We want to find, among 11 crystals that contain hafnium, one whose band gap is 2.5 eV to within 0.1 eV. Each candidate is calculated in turn with PBE in ABINIT. The crystal structures had been relaxed beforehand with PBEsol.

The candidates and their known mean atomic mass are these:

```
candidate           mean atomic mass (u)
Hf2ZnHgO6 (R32)                    71.89
HfO2 (fluorite)                    70.16
HfZnO3 (R-3c)                      58.37
HfTiO4 (Pmmn)                      48.39
Cs4HfTiCl12 (R-3m)                 65.74
Hf3Be (P6_3/mmc)                  136.12
KHf2BiO6 (Pmm2)                    70.11
Na2HfMoO6 (R3)                     41.64
HfSi3O8 (C2/m)                     32.56
HfTiZnPd (P4mm)                    99.54
Ba2HfTe4 (I4/mmm)                 137.65
```

For crystals that contain hafnium, a higher mean atomic mass mostly goes with a smaller band gap, as earlier results show. We use this to choose among the candidates. A first calculation for Ba2HfTe4 yields a band gap of 0.0 eV. This is too low, so we turn to a crystal with a lower mean atomic mass: Hf2ZnHgO6, with 71.89 u. It gives 2.0 eV. Following a straight line through the previous two results leads to a mean atomic mass of about 55.45 u, so the next candidate is HfZnO3, at 58.37 u. It gives 3.6 eV. A straight line through the last two results puts the target at a mean atomic mass of about 67.67 u. Of the remaining candidates, Cs4HfTiCl12 comes nearest with 65.74 u, and it gives 2.4 eV. The result agrees with 2.5 eV within the tolerance, so this is the crystal that was sought.